Which of 12 crystals with the wurtzite structure has a band gap of 0.655 eV, within 0.090 eV? We calculate the band gap for one candidate at a time with AM05 in Quantum ESPRESSO.

The following table lists the mean nearest-neighbour distance for each candidate, taken from earlier calculations.

| candidate | mean nearest-neighbour distance (Å) |
|---|---|
| CdTe | 2.828 |
| AlP | 2.369 |
| ZnS | 2.320 |
| InN | 2.161 |
| GaP | 2.354 |
| InSb | 2.828 |
| InP | 2.541 |
| BP | 1.950 |
| SiC | 1.885 |
| GaN | 1.947 |
| ZnTe | 2.638 |
| BN | 1.559 |

Among crystals with the wurtzite structure, a larger mean nearest-neighbour distance mostly goes with a smaller band gap, according to earlier results. The search uses this to choose among the candidates. A calculation on GaN opens the search and returns 1.892 eV. The result lies above the target. We move to a larger mean nearest-neighbour distance and take ZnS (2.320 Å), which yields 2.196 eV. For ZnS, the rule of thumb fails: the result moves away from the target. The mean nearest-neighbour distance is therefore only a rough guide, and we keep searching. Since the value is too high, the next choice is CdTe, with a larger mean nearest-neighbour distance of 2.828 Å. The calculation returns 0.704 eV. After three runs, CdTe reaches 0.704 eV and so meets the target of 0.655 eV.